Which of these 11 crystals of four elements has a formation energy of −0.69 eV/atom, to within 0.10 eV/atom? We work through them one at a time with PBEsol in GPAW. Below is the mean atomic mass of each candidate, known before the search starts.

```
candidate    structure  mean atomic mass (u)
LuTaGe2O6       P4/mmm                  59.7
MgCdSn2O6           R3                  47.0
AlGaSbAs          C2/m                  73.3
HfTi2Pb3O9          Cm                  69.3
La2TiFeO6       P4/mmm                  47.8
Co5Ni3SiGe3       P3m1                  59.7
Sn3TeSeS            Cm                  99.1
Cs2NaBiF6       P4/mmm                  61.2
Ti2TaWN2          P4mm                  81.4
MnFeCo2P2       Pmn2_1                  48.4
AlGaW4C2         P-6m2                 107.0
```

Earlier results tell us that for crystals of four elements, the formation energy is mostly higher when the mean atomic mass is higher. That guides the choice here.

The first candidate is HfTi2Pb3O9. Its formation energy comes out as −2.42 eV/atom. Since we fell short, we look for a higher mean atomic mass. Sn3TeSeS, at 99.1 u, gives −0.38 eV/atom. Too high. The next candidate is Ti2TaWN2, with a lower mean atomic mass of 81.4 u, and it gives −0.65 eV/atom. That is within the tolerance, so this is the crystal we were looking for.